**Search among crystals that contain lead for a given volume per atom**

Goal: find one of 12 crystals that contain lead with a volume per atom of 20.7 Å³, within 0.4 Å³. Candidates are calculated one by one with optB88-vdW in SIESTA. The table lists the mean atomic mass of each candidate. These values are already known.

```
candidate           structure  mean atomic mass (u)
Ba2HfPbO6               Fm-3m                 75.63
SrYPb6                  Fm-3m                177.47
PbO                      Pbcm                111.60
RhPb                   P6/mmm                155.06
Sn2Pb4P2O13              Imm2                 63.63
BaSn3Pb2O9             P4/mmm                 70.12
BaPbF6                   R-3m                 57.31
SnPbO3       cubic perovskite                 74.78
Sr2SnPbO6                C2/m                 59.71
Y2SnPbO6                  R32                 59.97
Zr3CuAu3Pb2             P-62m                149.17
HfTiPb2S6                Amm2                 83.31
```

In earlier results for crystals that contain lead, the mean atomic mass and the volume per atom mostly rise together. A higher mean atomic mass points to a larger volume per atom. This guides the search. The search begins with Ba2HfPbO6, which gives 15.6 Å³. This falls short. The next candidate, PbO, has a higher mean atomic mass of 111.60 u. Its result is 20.0 Å³. This is too low. So a crystal with a higher mean atomic mass is next: Zr3CuAu3Pb2, with 149.17 u. It gives 20.6 Å³. Zr3CuAu3Pb2 gives 20.6 Å³ and meets the target. It took three runs in all.